Calculations with LDA in FLEUR MaX-R8.1 were used to find the biaxial strain in the (010) plane at which BaSn2PbS4 (C2/m) attains a minimum direct gap of 0.934 eV, within 0.005 eV. Relaxation of the crystal structures had been carried out with PBEsol before these calculations. Results can be obtained at 0, +0.5, +1 and +1.5 %, and at no other settings.

Initially, a value of 0.852 eV was obtained at 0 %. Since the first run, at the outermost setting, gave too low a value, only one direction was left open. Accordingly, +1 % was examined next, and 0.933 eV was obtained. As this falls within the tolerance, no further settings were examined.